Zr2CN (C2/m): finding the right strain along [010] under uniaxial stress for a target density

At which strain along [010] under uniaxial stress does the density of Zr2CN (C2/m) come to 7.19 g/cm³, give or take 0.01 g/cm³? We answer this with LDA runs in VASP. The available settings are limited to -2.4, -1.6, -0.8 and 0 %, and the answer must be sought among these.

Run 1 at 0 % gives 7.16 g/cm³.

−0.8 % is the next setting to try, since the current value is too low and stretching a crystal usually lowers its density. It comes out at 7.19 g/cm³.

That is within the tolerance, so the search stops here after two runs.